The task was to find the strain along [010] under uniaxial stress that brought the density of SiGeN2O (Cm) to 3.783 g/cm³, within 0.007 g/cm³. Calculations were done with CHGNet 0.3.0+D3(BJ) in the chgnet package. The search was limited to the settings for which runs were possible, namely -3, -1.5, 0, +1.5 and +3 %.

The first run, at 0 %, gave 3.825 g/cm³.

Because stretching a crystal usually lowers its density, and the value so far was too high, we moved to +1.5 %. It gave 3.786 g/cm³.

This met the target of 3.783 g/cm³ within the tolerance after two runs in total.